I search 11 crystals that contain gallium for a formation energy of −0.2896 eV/atom, within 0.0100 eV/atom, calculating each candidate in turn with r2SCAN in GPAW.

From earlier calculations I already have the mean nearest-neighbour distance for every candidate:

```
candidate   structure  mean nearest-neighbour distance (Å)
Lu2Ga8Co       P4/mmm                               2.6981
GaAs             Pa-3                               2.4195
Ga2CuAuSe4        I-4                               2.4514
BaGaSn4          P3m1                               3.0658
GaS            I4/mcm                               2.4808
BaGa5          P6/mmm                               2.8552
Ga3AlAs4        P-43m                               2.4574
BaGa4Sn          P3m1                               2.8919
LiGaSe2         I-42d                               2.4504
Ga2InAs3         Imm2                               2.4843
GaCuSe2         I-42d                               2.4193
```

I choose the next candidate using a trend seen earlier for crystals that contain gallium: where the mean nearest-neighbour distance is larger, the formation energy is mostly higher as well.

1. The search begins with Ga2CuAuSe4. Its formation energy is −0.4796 eV/atom.
2. Below the target. A crystal with a larger mean nearest-neighbour distance comes next, Ga2InAs3 with 2.4843 Å, giving −0.4271 eV/atom.
3. Since this falls short, the next candidate should have a larger mean nearest-neighbour distance. I choose Lu2Ga8Co, at 2.6981 Å, and get −0.4767 eV/atom.
4. With Lu2Ga8Co the result went the wrong way, which shows that the mean nearest-neighbour distance is not the only factor. I carry on. Since the value is too low, a crystal with a larger mean nearest-neighbour distance is chosen next. This is BaGa4Sn, with 2.8919 Å, and it gives −0.2684 eV/atom.
5. A linear estimate from the last two results gives a mean nearest-neighbour distance of roughly 2.8722 Å. The closest remaining candidate is BaGa5 (2.8552 Å), which yields −0.2868 eV/atom.

That matches the target of −0.2896 eV/atom within the tolerance, and I stop after five runs.